YSb (rock salt): finding the pressure that gives the wanted density

We look for the pressure at which the density of YSb (rock salt) reaches 6.23 g/cm³, within 0.02 g/cm³, and answer this with MACE-MPA-0 calculations in MACE. We restrict the search to 0, 1.5, 3 and 4.5 GPa, since the setup allows runs at these settings only.

Our first run uses 3 GPa and returns 6.10 g/cm³. The current value is too low, and pressure raises the density. The next run therefore uses 4.5 GPa and returns 6.23 g/cm³. The value is close enough to 6.23 g/cm³, so no further runs follow.